Screening of crystals that contain zinc for effective electron mass

Among 12 crystals that contain zinc, a crystal with an effective electron mass of 0.267 mₑ within 0.010 mₑ is sought. The effective electron mass is obtained for one candidate after another from r2SCAN calculations in the unnamed plane-wave code. For each candidate, the minimum direct gap is already known from previous calculations and is listed below.

\begin{tabular}{lrr}
\hline
candidate & structure & minimum direct gap (eV) \\
\hline
MgZnSe2 & R-3m & 1.21 \\
Zn3CdSeS3 & P3m1 & 1.88 \\
ZnBeS2 & R3m & 3.86 \\
Mg2ZnCdS4 & P3m1 & 2.54 \\
Zn2HgTe3 & P1 & 0.64 \\
ZnGaTlO4 & R3m & 0.87 \\
Zn2CdO3 & P3m1 & 0.39 \\
Zn4TeSe2S & I-42m & 1.88 \\
Mg2Zn2CdSe5 & Imm2 & 2.00 \\
MgZn4SeS4 & R3m & 2.22 \\
ScZnAlO4 & Imma & 4.05 \\
ZnBeTe2 & Pmc2\_1 & 2.33 \\
\hline
\end{tabular}

Among crystals that contain zinc, a larger minimum direct gap has in earlier results mostly gone with a larger effective electron mass. The choice of candidates is guided accordingly.

Starting with Zn3CdSeS3, the calculation yields an effective electron mass of 0.171 mₑ.

With the result too low, a candidate with a larger minimum direct gap is selected, namely Mg2ZnCdS4 at 2.54 eV. It yields 0.224 mₑ.

Since the result falls short of the target, the next candidate should have a larger minimum direct gap. This is ZnBeS2 (3.86 eV), which gives 0.402 mₑ.

The search is closed without a match. Based on the results obtained and the rule used to guide the search, the desired crystal should have a minimum direct gap between 2.54 eV and 3.86 eV, but none of the remaining candidates falls in that range. The closest result was that of Mg2ZnCdS4, at 0.224 mₑ.